## Screening point defects in crystals that contain aluminium for a set value of substitution energy

This report tracks a search among 17 point defects in crystals that contain aluminium for a substitution energy of 0.401 eV within 0.100 eV, using PBEsol in VASP 6.6.1, one candidate per run. The distance to the site's neighbours of each candidate is known from earlier calculations:

| candidate | crystal structure | defect | mean distance to neighbours (Å) |
|---|---|---|---|
| Cs3AlO3 | P2_1/c | P-doped, cell of 28 atoms | 2.4805 |
| Ti4AlSbC2 | P-6m2 | Ga-doped, cell of 32 atoms | 2.9847 |
| AlCo | CsCl type | Ru-doped, cell of 32 atoms | 2.4636 |
| ZrAl3 | Cu3Au type | Nb-doped, cell of 32 atoms | 2.8469 |
| Al4CuRh | I422 | Li-doped, cell of 24 atoms | 2.5768 |
| VAlC2 | P3m1 | W-doped, +2% biaxial strain in the (0001) plane, cell of 32 atoms | 2.0400 |
| Zr4AlPb | P-6m2 | Sc-doped, cell of 36 atoms | 3.0945 |
| TiTaAl2 | Cmmm | Zr-doped, cell of 36 atoms | 2.8759 |
| Ti2AlN | P6_3/mmc | In-doped, cell of 32 atoms | 2.9186 |
| Al4RhIr | P4/mmm | Ni-doped, cell of 24 atoms | 2.5492 |
| AlGaAg2Se4 | I-4 | Ge-doped, cell of 32 atoms | 2.5292 |
| Zr4Al2CN | P-3m1 | P-doped, cell of 32 atoms | 2.4266 |
| BaAl4 | I4/mmm | Cd-doped, −1.5% biaxial strain in the (001) plane, cell of 25 atoms | 2.7335 |
| Mg2Al5 | I4/mmm | Hg-doped, cell of 35 atoms | 2.9713 |
| AlCu | WC type | Co-doped, cell of 36 atoms | 2.6371 |
| Mg2Mn3AlSe8 | R-3m | Ga-doped, cell of 28 atoms | 2.4746 |
| InAlSb2 | P-4m2 | Si-doped, −2.25% biaxial strain in the (001) plane, cell of 32 atoms | 2.6240 |

The choice is guided by earlier results for point defects in crystals that contain aluminium: there, a larger distance to the site's neighbours mostly means a lower substitution energy.

The first candidate is Sc-doped Zr4AlPb, with a substitution energy of −0.160 eV. The result is below the target, so the next candidate has a smaller distance to the site's neighbours. Ga-doped Ti4AlSbC2, at 2.9847 Å, gives −0.247 eV. The result for Ga-doped Ti4AlSbC2 moved away from the target, against the rule of thumb, so distance to the site's neighbours is not all that counts. The search continues. Since the value is too low, we pick Nb-doped ZrAl3, whose distance to the site's neighbours is smaller at 2.8469 Å. The result is 0.956 eV. A straight line through the last two results puts the target at a distance to the site's neighbours of about 2.9105 Å. Of the remaining candidates, In-doped Ti2AlN comes nearest (2.9186 Å) and gives 0.378 eV. That matches the target of 0.401 eV, so this crystal is the one sought. The search ends after four runs.